The task: find, among 10 crystals of space group P4/mmm that contain niobium, a crystal whose density of states near the Fermi level equals 1.353 states/eV per atom to within 0.030 states/eV per atom. LDA calculations in GPAW handle one candidate at a time.

For each candidate, the table gives the mean nearest-neighbour distance known from earlier calculations.

| candidate | mean nearest-neighbour distance (Å) |
|---|---|
| NbMo3 | 2.7169 |
| Ta3Nb | 2.8146 |
| HfNbC2 | 2.2401 |
| NbW3 | 2.7317 |
| TaNbRu6 | 2.7021 |
| NbAlRh2 | 2.6010 |
| NbAlCo2 | 2.4752 |
| SrNbSeO2 | 2.2889 |
| HfNbN2 | 2.2005 |
| NbAlIr2 | 2.6180 |

Earlier results on crystals of space group P4/mmm that contain niobium guide the search. In that group, crystals whose mean nearest-neighbour distance is larger mostly have a higher density of states near the Fermi level.

The first candidate is NbAlIr2, and its density of states near the Fermi level comes out as 0.454 states/eV per atom.

Too low, so we turn to a larger mean nearest-neighbour distance and pick Ta3Nb (2.8146 Å). The result is 1.362 states/eV per atom.

That matches the target 1.353 states/eV per atom within the tolerance, and the search stops at this crystal after two runs.